Here I determine, with WC calculations in SIESTA, the biaxial strain in the (001) plane at which BeGa2O4 (P2_1/m) has a band gap of 2.434 eV within 0.010 eV. Runs were possible only at 0, +1.2, +2.4 and +3.6 %, so the answer is limited to these settings.

My first run is at 0 % and yields 2.619 eV.
At the extreme setting used first, the computed value is too high. The remaining settings lie on a single side, and +1.2 % is taken next. It gives 2.535 eV.
A linear estimate gives about +2.6 %. The nearest setting to that is +2.4 %, where the result is 2.440 eV.
It meets the target of 2.434 eV within the tolerance, so I made no further runs.